The biaxial strain in the (001) plane at which the strain normal to the plane of ZrHf2S6 (C2/m) reaches 0.205 %, within 0.040 %, was determined by calculations with PBE+D3(BJ) in VASP. No runs can be made at settings other than -1, -0.5, +0.5 and +1 %.

The first run, at -1 %, gave 0.368 %. The run so far gave a value that is too high, and a crystal that is stretched in a plane usually gets thinner across it. This points towards -0.5 %, which was run next and gave 0.187 %.

The target of 0.205 % is met within the tolerance, so no further runs were needed. From interpolation between the runs, about -0.550 % would be needed for exactly 0.205 %.